We search 10 chlorine-doped crystals that contain oxygen for a change in volume per atom of 2.4 %, allowing 0.1 %. The change in volume per atom of each candidate is computed separately with r2SCAN+D3(BJ)-ATM in the unnamed code. For each candidate, the distance to the site's neighbours is known from earlier calculations and is shown below.

```
candidate  crystal structure                                                             defect  mean distance to neighbours (Å)
Cu4O3               I4_1/amd                                         Cl-doped, cell of 28 atoms                            2.150
Mg2ZnCdO4             P4/mmm                                         Cl-doped, cell of 32 atoms                            2.437
SnO2                P4_2/mnm                                         Cl-doped, cell of 48 atoms                            2.429
SrTiO3                I4/mcm                                         Cl-doped, cell of 40 atoms                            2.301
LaCuO3                  R-3c                                         Cl-doped, cell of 40 atoms                            2.160
BaRuO3              P6_3/mmc                                         Cl-doped, cell of 30 atoms                            2.387
MgSb2O6             P4_2/mnm                                         Cl-doped, cell of 36 atoms                            2.373
ThO2                  I4/mmm  Cl-doped, −2% biaxial strain in the (001) plane, cell of 24 atoms                            2.571
ZnO                 wurtzite                                         Cl-doped, cell of 36 atoms                            2.395
KNbO3                   Amm2                                         Cl-doped, cell of 40 atoms                            2.491
```

Among chlorine-doped crystals that contain oxygen, a larger distance to the site's neighbours has mostly gone with a smaller change in volume per atom in earlier results, and the search uses this as a guide. The first result, for Cl-doped KNbO3, is 2.8 %. This is too high, so the next candidate has a larger distance to the site's neighbours: Cl-doped ThO2, with 2.571 Å. It gives 2.5 %. Cl-doped ThO2 meets the target with 2.5 %, after two runs.